## Search over biaxial strain in the (001) plane for a set volume per atom in Na2Ti2Sb2O (I4/mmm)

Question: which biaxial strain in the (001) plane brings the volume per atom of Na2Ti2Sb2O (I4/mmm) to 20.935 Å³, within 0.050 Å³? Method: MACE-MPA-0 in MACE. Only -2.4, -1.2, 0, +1.2 and +2.4 % can be used as settings.

At 0 %, the first result is 20.451 Å³.
The value so far is too low. It is known that stretching a crystal usually gives it more volume. The next setting is therefore +2.4 %. It gives 20.938 Å³.
The result meets the target within the tolerance. No further runs are needed.